The share of Ta replaced by V is sought at which the volume per atom of TaB (Cmcm) comes to 10.2 Å³, to within 0.1 Å³. Runs use PET-MAD-S 1.6 with UPET 0.3.1. The entries for this crystal cover 0, 25, 50, 75 and 100 % and no other settings.

The search begins at 75 % with a result of 9.6 Å³.

Too low so far. A second run at 100 % fixes the direction and gives 9.0 Å³.

Drawing a straight line through the last two runs puts the target near 50 %. The closest available setting is 50 %, which gives 10.2 Å³.

With 10.2 Å³ at 50 %, the result is within tolerance, and the search ends after three runs.